# TiTa2VC4 (P2/m): setting the mean nearest-neighbour distance by changing the biaxial strain in the (001) plane

For TiTa2VC4 (P2/m), the biaxial strain in the (001) plane is changed until the mean nearest-neighbour distance is 2.159 Å, within 0.002 Å. All runs are done with PBEsol in Quantum ESPRESSO 7.5. Only the values 0, +1, +2 and +3 % can be sampled in the calculations.

A first run at 0 % yields 2.149 Å. The value so far is too low. We know that stretching a crystal usually moves its atoms apart. The next run therefore used +2 %. It gave 2.170 Å.

A linear estimate from the last two runs puts the target near +1.0 %. The closest setting is +1 %. It gives 2.159 Å. The result is within the tolerance, so the search stops. In total we made three runs.